## Crystals of three elements with a given band gap

Which of 15 crystals of three elements has a band gap of 3.420 eV, within 0.200 eV? The band gap is calculated for one candidate at a time with HSE06@PBE in GPAW 26.7.0. The crystal structures were relaxed beforehand with PBE.

Each candidate's mean atomic mass, known in advance, is given below.

```
candidate  structure  mean atomic mass (u)
Pb3Se2S        P-3m1                 135.3
AuHO2         Pmn2_1                  57.5
TlAu3S2         C2/m                 143.2
Mg2SnS4         Pnma                  42.2
KClO3           Pnma                  24.5
Zn2CdO3           C2                  48.5
Al2InAs3        P3m1                  65.6
Ba3Se2S        P-6m2                 100.3
HfSiO4         I-4m2                  45.1
Li2SO4        P2_1/c                  15.7
In2BrCl       P4/mmm                  86.2
CaZn3Se4        Amm2                  69.0
Zn3Sb2O8        C2/c                  43.7
MgZnO2           R3m                  30.4
LiTaO3          Pnma                  47.2
```

The choice is guided by earlier results for crystals of three elements, in which the band gap is mostly smaller where the mean atomic mass is higher.

For Mg2SnS4, the first candidate, the band gap comes out as 3.100 eV. Since the value is too low, MgZnO2 follows, with its lower mean atomic mass of 30.4 u. The result is 3.342 eV. The search ends here, as this crystal fulfils the requirement.